# Target mean nearest-neighbour distance among crystals of space group P-3m1

Which of 8 crystals of space group P-3m1 has a mean nearest-neighbour distance of 2.5504 Å, to within 0.0300 Å? Calculations with PBE in CP2K, one candidate at a time, answer this.

The mean atomic mass of all candidates is already available, as shown in the following table.

```
candidate  mean atomic mass (u)
Si3C                       24.1
Al2CuAu                    78.6
Pb3Te2Se                  159.3
Sn2PbSe3                  113.6
Cs2TiWI6                  125.9
Hf2TiC3                    73.5
AgAuSn2                   135.6
La3C2I                     94.6
```

In earlier work on crystals of space group P-3m1, the mean nearest-neighbour distance has generally been larger where the mean atomic mass is higher, so we pick candidates with that in mind.

A first calculation, for Sn2PbSe3, yields a mean nearest-neighbour distance of 3.0553 Å. Too high, then, so we look for a lower mean atomic mass and pick Hf2TiC3 (73.5 u). The result is 2.2546 Å. The linear estimate from the last two results is a mean atomic mass of about 88.3 u. The closest remaining candidate is La3C2I, at 94.6 u, which gives 2.7978 Å. The last two results, taken on a straight line, reach the target at a mean atomic mass of approximately 85.0 u. The candidate closest to this value is Al2CuAu (78.6 u), for which the result is 2.5526 Å. That makes this the crystal we were after, and the search is complete.